Using MACE-MPA-0 in MACE 0.3.16, we calculate the maximum zone-centre phonon frequency without LO shift of 12 crystals that contain gallium one at a time until we find one that reaches 126 cm⁻¹ within 20 cm⁻¹. Each candidate's mean nearest-neighbour distance is already available from earlier calculations, and the table below sets these values out.

```
candidate          mean nearest-neighbour distance (Å)
GaBP2 (P3m1)                                    2.0837
GaBPN (P3m1)                                    1.8012
YGaIn2O6 (P-6m2)                                2.1056
GaSn11 (Cm)                                     3.0204
AlGaInAs3 (Imm2)                                2.5221
BaSrGa2As2 (Pm)                                 2.8348
YAl2GaN4 (P3m1)                                 1.9662
Ga2TeS (R-3m)                                   2.7831
AlGaAg2O4 (P-3m1)                               2.0225
GaFe3Co4 (P4/mmm)                               2.4716
ScGaO3 (R3)                                     1.9959
AlGaBi2 (Pmc2_1)                                2.7709
```

Since earlier results for crystals that contain gallium mostly pair a larger mean nearest-neighbour distance with a lower maximum zone-centre phonon frequency without LO shift, we can use the mean nearest-neighbour distance to steer the search among these candidates.

The first candidate is AlGaBi2, and the calculation gives a maximum zone-centre phonon frequency without LO shift of 248 cm⁻¹.

As the last result is too high, we pick GaSn11, whose mean nearest-neighbour distance of 3.0204 Å is larger, and find 127 cm⁻¹.

The result lies close enough to the target of 126 cm⁻¹, and this crystal is therefore the one sought.